## Search over strain along [110] under uniaxial stress for a target volume per atom in ZnTe (zinc blende)

Calculations with Stillinger-Weber in LAMMPS 22 Jul 2025 were run to find the strain along [110] under uniaxial stress that brings the volume per atom of ZnTe (zinc blende) to 28.243 Å³, within 0.020 Å³. Runs are restricted to -4.5, -3, -1.5 and 0 %, and no intermediate settings can be computed.

At 0 %, the first run gives 28.387 Å³. So far the value is too high. Since stretching a crystal usually gives it more volume, the next setting lies on the side that corrects this, and -3 % gives 28.098 Å³.

Drawing a straight line through the last two results puts the target near -1.5 %, so the next run is at -1.5 %. It gives 28.247 Å³. Since the result falls within the tolerance of the target, the search ends.